**Finding the strain along [111] under uniaxial stress that gives TiNiGe (half-Heusler) the wanted density**

For TiNiGe (half-Heusler), the aim was to find the strain along [111] under uniaxial stress at which the density reaches 6.708 g/cm³, to within 0.004 g/cm³. The calculations were made with r2SCAN in the unnamed plane-wave code. As it stands, we can compute results at 0, +0.8, +1.6 and +2.4 % and at no other settings.

A first run at +0.8 % gave a value of 6.681 g/cm³.

It is known that stretching a crystal usually lowers its density. As the value was too low, the next run used 0 %, and the result was 6.710 g/cm³.

The target is therefore reached at 0 %, where the value is 6.710 g/cm³. This required two runs.